This entry searches 11 crystals that contain silicon for a mean nearest-neighbour distance of 2.3593 Å, allowing a deviation of 0.0200 Å. Each candidate is calculated separately with SevenNet-0 in SevenNet 0.13.0. The mean atomic mass is already known for each candidate and is listed below:

```
candidate           mean atomic mass (u)
HfSi2SnO8 (P3)                     40.11
HfTiMo2Si8 (P2)                    53.58
PdPtSiGe (P2_1/m)                 100.55
Nb2Cr2SiC3 (P3m1)                  44.24
CrMoSi2 (P2_1)                     51.03
Si3Ge5 (P3m1)                      55.93
SiGe2SnO8 (Immm)                   35.00
La3Si2N3O4 (I-4m2)                 48.24
Co3NiSi8 (Pm-3m)                   38.35
Ru6Si2B (P-62m)                    74.82
Co3IrSiGe (Pm)                     78.29
```

The selection is guided by a trend found earlier for crystals that contain silicon: those with a higher mean atomic mass tend to have a larger mean nearest-neighbour distance.

Starting with La3Si2N3O4, one obtains a mean nearest-neighbour distance of 2.1063 Å. As the result falls short of the target, the next candidate should have a higher mean atomic mass. Co3IrSiGe, with 78.29 u, gives 2.3457 Å. This value agrees with the target of 2.3593 Å within the tolerance, so this crystal is the one sought.